Search for Mg3CoF8 (C2/m): at what share of Mg replaced by Zn is the density equal to 3.6 g/cm³, within 0.1 g/cm³? Each run is an r2SCAN calculation in VASP. Runs are available only at 0, 33.3, 66.7 and 100 %.

Starting at 100 % gives 4.9 g/cm³. The first run used the setting at the end of the range, and its value was too high. Only settings on one side remain. The next run uses 33.3 % and gives 4.0 g/cm³. A linear estimate from the last two runs puts the target at about 4 %. The next run is at 0 %, the nearest setting. Result: 3.6 g/cm³. That is close enough to 3.6 g/cm³. Search done after three runs.

Each run from the text above is listed here in the order it was done.

| share replaced (%) | density (g/cm³) |
|---|---|
| 100 | 4.9 |
| 33.3 | 4.0 |
| 0 | 3.6 |